This search determines the biaxial strain in the (0001) plane that brings the strain normal to the plane of ZrHf2Se3S3 (P3m1) to -0.8 % (tolerance 0.1 %). Each run is an r2SCAN+D3(BJ) calculation in VASP 6.6.1. Runs are available only at -1.5, -0.75, +0.75 and +1.5 %.

We begin at +0.75 % and obtain -0.4 %.

The current value is too high, and a crystal that is stretched in a plane usually gets thinner across it. This points to +1.5 % as the next setting. It gives -0.7 %.

The search is complete after two runs, since this value is within the tolerance.